Among 9 films with (11-20) faces that contain phosphorus, we seek one with an ionisation energy of 6.2 eV within 0.1 eV. The ionisation energy is calculated for one candidate at a time with SCAN in VASP. Prior to these calculations, all structures had been relaxed using PBE.

Earlier calculations provide the band gap for every candidate, as summarised in the following table.

```
candidate           crystal structure    film  band gap (eV)
Al2PN(11-20)                     P3m1   5.2 Å            1.8
Al2Ga3As3P2(11-20)                R3m   4.0 Å            2.1
Mg2PBr(11-20)                     R3m  12.7 Å            1.4
Al2AsP(11-20)                     R3m   4.0 Å            2.4
In2PN(11-20)                     P3m1   9.7 Å            0.4
Al2In3As4P(11-20)                 R3m   4.2 Å            2.0
Al4GaP5(11-20)                    R3m   3.9 Å            2.5
AlGaPN(11-20)                    P3m1   7.0 Å            1.8
GaInAsP(11-20)                    R3m   8.3 Å            1.4
```

Within films with (11-20) faces that contain phosphorus, a larger band gap has mostly been found together with a higher ionisation energy in previous results, and this observation informs which candidate is examined next.

The initial candidate, Al2PN(11-20), returns an ionisation energy of 5.6 eV.

With the result too low, Al4GaP5(11-20) is selected for its larger band gap (2.5 eV). Its calculated value is 6.2 eV.

This identifies the crystal sought, and no further candidates need to be examined.